Search among crystals of three elements for a given minimum direct gap

Among 11 crystals of three elements, one with a minimum direct gap of 0.6 eV, within 0.1 eV, was sought by calculating candidates in sequence with VASP 6.6.1 and r2SCAN.

Earlier calculations provide the following values of the formation energy for the candidates.

```
candidate  structure  formation energy (eV/atom)
Sc2AlN3        P-3m1                     -1.8984
Y12SiO20         I23                     -3.6458
Cd3HgS4         P3m1                     -0.6454
LuNbO4          P2/c                     -3.4740
Ga2BN3            R3                     -0.6204
GaIn4As5         I-4                     -0.4008
Pb2SeS        Pmn2_1                     -0.6695
Na5Cd2As3     I4/mmm                     -0.4718
CuBiS2         I-42d                     -0.2389
AlAuS2          R-3m                     -0.8709
B3P2N           Imm2                     -0.4285
```

The choice was guided by earlier results for crystals of three elements, in which a higher formation energy mostly came with a smaller minimum direct gap.

I began with Cd3HgS4, which gave 0.9 eV.

To bring the value down, I chose GaIn4As5, whose formation energy is higher at -0.4008 eV/atom. Its result was 0.2 eV.

I estimated the required formation energy at about -0.5406 eV/atom with a straight line through the last two points. Na5Cd2As3, at -0.4718 eV/atom, was the closest match left and gave 0.6 eV.

Its value matches the target of 0.6 eV within the tolerance, so this is the crystal I was looking for.